Task: find which of 13 crystals of space group P3m1 that contain selenium has a volume per atom of 33.1 Å³, within 0.5 Å³. The volume per atom is calculated for one candidate at a time with PET-OMat-S in UPET 0.3.1. Each candidate is listed with its known mean atomic mass:

```
candidate    mean atomic mass (u)
NaCu4SeS3                   50.26
Mg8Se3S5                    36.98
Zn4Se3S                     66.31
MgHgSe2                     95.71
Mg2Cd4SeS5                  61.46
Cd7HgSe8                   101.20
Ge2SnTe2Se                  99.69
CaZn3SeS3                   51.42
NaLiSeS                     35.24
CdHgSnSe3                  111.44
Cd6Te3Se2S                 103.94
MnNiTeSe                    80.05
Mn2Cd4Se3S3                 74.38
```

In earlier results on crystals of space group P3m1 that contain selenium, mean atomic masses and volumes per atom mostly rise together, a higher mean atomic mass going with a larger volume per atom. The search relies on this. Run 1: Mg2Cd4SeS5, giving 25.8 Å³. Too low. A candidate with a higher mean atomic mass is next, Cd7HgSe8 (101.20 u), which gives 30.0 Å³. Next, with a higher mean atomic mass: CdHgSnSe3 (111.44 u), giving 33.0 Å³. This is the crystal being looked for. The search ends after three runs.